Which pressure gives the wanted band gap for Cs2Ge2I3Br3 (Pmmm)

To find the pressure that gives Cs2Ge2I3Br3 (Pmmm) a band gap of 1.029 eV (within 0.010 eV), I ran GPAW with HSE06@PBE at several settings. Before these runs, the structures were relaxed with a different method, PBE. Keep in mind that the settings are limited to 0, 0.5, 1 and 1.5 GPa.

I began with a run at 0 GPa. It came out at 1.117 eV.
My first run was at an end of the range. The value came out too high. That leaves settings on one side only, so I moved to 0.5 GPa. It gives 1.022 eV.
This lies within the tolerance of the target. The search took two runs.